Finding the thickness of a film with (001) faces at which LaBi (rock salt) reaches a target work function

We want the thickness of a film with (001) faces at which LaBi (rock salt) has a work function of 3.80 eV. A tolerance of 0.01 eV is allowed. The runs use PBEsol in VASP 6.6.1. Runs are possible only at 9.8, 13.1, 16.4 and 19.7 Å.

The search begins at 19.7 Å, where the value is 3.89 eV.

The first run used the setting at one end of the range, and its value came out too high. Only settings on one side remain, so 16.4 Å is next. It gives 3.85 eV.

The last step went the right way, but not far enough. So we go further, to 13.1 Å. This gives 3.80 eV.

The result lies within the tolerance, so the search is over.